Question: at which strain along [001] under uniaxial stress does the basal-plane lattice thermal conductivity at 300 K of Na2Se (antifluorite) reach 4.0 W/(m K), within 0.1 W/(m K)? Answered with PBEsol calculations in GPAW. Calculations can be done at -3, -1.5, +1.5 and +3 % only.

First run at -3 %: 4.7 W/(m K).

The first run used a setting at one end of the available range, and its value came out too high. Only settings on one side remain, so the next run uses +1.5 %. It gives 4.0 W/(m K).

That lies close enough to the target of 4.0 W/(m K), and the search stops here after two runs.